# Searching crystals that contain tellurium for a target shear modulus

Which of 13 crystals that contain tellurium has a shear modulus of 14 GPa, within 1 GPa? We calculate the shear modulus for one candidate at a time, with r2SCAN+D3(BJ) in the unnamed plane-wave code.

For each candidate, earlier calculations provide the volume per atom. We list these values below.

```
candidate	structure	volume per atom (Å³)
ZrTeSe	P-3m1	28.1
PdTeSe	P-3m1	22.1
AgInTe2	I-42d	33.5
Bi2Te3	R3m	35.4
SrZrTeO2	P4/mmm	21.1
SbAsTe3	C2/m	30.7
MoTeSe	P-6m2	22.8
AsP3Te6	Cm	27.0
Ga2TeSe	R3m	27.4
PdTe2	CdI2 type	24.3
WTeSe	P-6m2	22.9
BiAsTe3	C2/m	32.0
CdTe	wurtzite	34.6
```

For crystals that contain tellurium, earlier results link the two properties: when the volume per atom is larger, the shear modulus is mostly lower. We choose candidates with this in mind.

The first candidate is SbAsTe3. Its shear modulus comes out as 20 GPa. This is too high. So we pick a crystal with a larger volume per atom: AgInTe2, with 33.5 Å³. It gives 14 GPa. That matches the target of 14 GPa, and we stop here after two runs.